So we have 13 crystals that contain lead to pick from. Target band gap: 1.82 eV, tolerance 0.10 eV. Calculations are PBE0@PBE in GPAW 26.7.0, one crystal at a time. The geometries here were relaxed with PBEsol first. These calculations used them as they were. For each candidate we already know the mean atomic mass. Here it is:

| candidate | structure | mean atomic mass (u) |
|---|---|---|
| Cs2CdPbCl6 | Fm-3m | 79.8 |
| CaZr3Pb2O9 | Amm2 | 58.1 |
| ZnHgPbS3 | P3m1 | 94.9 |
| GePbSeS | Pmc2_1 | 97.7 |
| MgPb2TeSe2 | Imm2 | 120.7 |
| Hf2GePbO6 | P4/mmm | 73.3 |
| Pb2TeS | C2/m | 143.5 |
| Cs2Pb2BrCl5 | Cmmm | 93.7 |
| SrNb2Pb3O9 | P-3m1 | 69.3 |
| Cs2Pb2I3Br3 | Cmmm | 130.1 |
| BaPb2As2O8 | P1 | 63.8 |
| Ga2PbO4 | Ama2 | 58.7 |
| CsPbI3 | Pnma | 144.2 |

Earlier results on crystals that contain lead tell us something. Mean atomic masses and band gaps mostly move in opposite directions there. A higher mean atomic mass points to a smaller band gap. That guides the search. First candidate: ZnHgPbS3. Result: 2.27 eV. That's above the target. We go for a higher mean atomic mass: GePbSeS, with 97.7 u. Result: 1.79 eV. Good. This is the crystal we wanted.